We want the biaxial strain in the (001) plane at which the minimum direct gap of KNaTa2O6 (Amm2) comes to 2.262 eV, give or take 0.009 eV. Calculations with PBEsol in VASP should tell us. For this study, runs are limited to 0, +1.5, +3 and +4.5 %, with nothing in between.

The first run, at 0 %, gives 2.320 eV. Run one was already at the end of the range, and the value was too high. That leaves one direction to go, so the next run used +1.5 %. Result: 2.264 eV. Done. At +1.5 % the result is 2.264 eV, close enough to 2.262 eV, and it took two runs.